Identifying a crystal with a chosen minimum direct gap among crystals of space group I4/mcm

We search 8 crystals of space group I4/mcm for one with a minimum direct gap of 0.721 eV to within 0.050 eV, computing each candidate in turn with LDA (VWN) in FLEUR MaX-R8.1. These calculations start from structures relaxed with r2SCAN. The table lists each candidate with its known mean atomic mass.

| candidate | mean atomic mass (u) |
|---|---|
| LiInSe2 | 69.93 |
| InTlTe2 | 143.60 |
| CsInS2 | 77.96 |
| InTlSe2 | 119.29 |
| KInS2 | 54.51 |
| InAgI2 | 119.12 |
| RbInS2 | 66.10 |
| InTlS2 | 95.83 |

Earlier results for crystals of space group I4/mcm show that a higher mean atomic mass mostly goes with a smaller minimum direct gap, which guides the choice of candidates.

1. The first candidate is RbInS2, with a minimum direct gap of 1.991 eV.
2. The result exceeds the target. We turn to InTlSe2, whose mean atomic mass is higher at 119.29 u, and obtain 0.531 eV.
3. The last two results, joined by a straight line, point to a mean atomic mass of roughly 112.37 u. InAgI2, with 119.12 u, is nearest among those left and returns 0.728 eV.

This crystal meets the target of 0.721 eV within the tolerance, so the search stops here.